The aim is to find the biaxial strain in the (001) plane at which Fe2Ni2N (P4/mmm) has a volume per atom of 11.052 Å³, to within 0.030 Å³. The runs use PBE in Quantum ESPRESSO. Only a fixed set of settings can be run here: -2.4, -1.2, 0, +1.2 and +2.4 %.

The first run, at 0 %, gives 10.709 Å³. The value so far is too low. Since stretching a crystal usually gives it more volume, the next setting to try is +1.2 %. It gives 10.881 Å³. A straight line through the last two runs reaches the target at about +2.4 %. The nearest available setting is +2.4 %, which gives 11.056 Å³. Good enough. The search is finished.